Calculations with MACE-MPA-0 in MACE 0.3.16, made one candidate at a time, are used to find which of 10 crystals that contain bismuth reaches a volume per atom of 17.1 Å³, within 0.7 Å³.

The candidates and their known values of mean atomic mass are these:

| candidate | mean atomic mass (u) |
|---|---|
| Sc3BBi (Pm-3m) | 70.9 |
| BaMnPbBi (Imm2) | 152.1 |
| Ba3SrBiSb (Imm2) | 138.4 |
| KTi2BiO6 (C2/m) | 44.0 |
| BiSbO3 (R-3) | 75.7 |
| BaRu2Bi2 (I4/mmm) | 151.5 |
| CdBi2O6 (P4_2/mnm) | 69.6 |
| AuRhBi4 (I422) | 189.3 |
| Zr2AlBiTe2 (P-4m2) | 112.3 |
| Mn2Rh2Bi3Sb (Pm) | 133.0 |

Previous results for crystals that contain bismuth suggest a useful rule: where the mean atomic mass is higher, the volume per atom is mostly larger too. The search makes use of this.

First up is CdBi2O6: its volume per atom comes out at 14.7 Å³. That is too low, so the next candidate should have a higher mean atomic mass: BiSbO3, with 75.7 u. It gives 17.0 Å³. That settles it: this is the crystal that meets the target of 17.1 Å³.